The aim is to identify, among 12 crystals that contain indium, one with a longitudinal speed of sound of 2.6 km/s within 0.2 km/s. The candidates are calculated one after the other with PET-OMAD-S in UPET.

The mean nearest-neighbour distance of each candidate is known from earlier calculations and is listed in the table below.

```
candidate          mean nearest-neighbour distance (Å)
In4As3P (Pm)                                     2.593
ScInN2 (P-4m2)                                   2.109
InAgI2 (I4/mcm)                                  3.003
ScInPd2 (Heusler)                                2.807
Sc2Ga2InN5 (C2/m)                                2.152
YInN2 (P2_1/m)                                   2.325
ScAlInN3 (P3m1)                                  2.167
AlGaInAs3 (Cm)                                   2.481
Sr2InTlCd4 (R-3m)                                3.202
InB3As4 (P-43m)                                  2.198
GaIn2Sb3 (Imm2)                                  2.708
Al2InN3 (P3m1)                                   1.925
```

In earlier results for crystals that contain indium, the longitudinal speed of sound mostly falls as the mean nearest-neighbour distance rises, a larger mean nearest-neighbour distance going with a lower longitudinal speed of sound. This trend guides the selection.

1. The calculation is first performed for AlGaInAs3, yielding a longitudinal speed of sound of 4.5 km/s.
2. A crystal with a larger mean nearest-neighbour distance is needed because the last value is too high. The choice falls on ScInPd2 (mean nearest-neighbour distance 2.807 Å), which gives 4.4 km/s.
3. The value is too high. The next candidate is therefore Sr2InTlCd4, whose mean nearest-neighbour distance is larger, at 3.202 Å, and for which 2.5 km/s is obtained.

The result lies within the tolerance of the target, so this is the crystal that was looked for, and the search is concluded after three runs.